At which biaxial strain in the (001) plane does Si2Pb (C2/m) attain an in-plane stress of -0.63 GPa, within a tolerance of 0.20 GPa? Calculations with PET-OMat-S in UPET are used to answer this. Runs can be carried out at -1.6, -0.8, +0.8 and +1.6 % only.

An initial calculation at +1.6 % yields 1.54 GPa. With the value too high, the relation that more stretching needs more tensile stress determines the side on which to continue. The run at +0.8 % returns 0.79 GPa.

Fitting a straight line to the two most recent runs gives an estimate of about -0.71 %. The nearest setting that can be used is -0.8 %, where the result is -0.74 GPa. This is sufficiently close to -0.63 GPa, and the search concludes at this point.